This search looks for the strain along [001] under uniaxial stress at which the volume per atom of NiPt2IrSi4 (Pm) hits 14.221 Å³ to within 0.010 Å³, using PET-MAD-S 1.6 as implemented in UPET 0.3.1. Calculations can be done at -1.5, 0, +1.5 and +3 %, and at no other setting.

The first run, at 0 %, gives 14.134 Å³.

The current result is too low. It helps to recall that stretching a crystal usually gives it more volume. Following that, we moved to +1.5 %, with a result of 14.221 Å³. The result lies within the tolerance, and we stop the search at this point.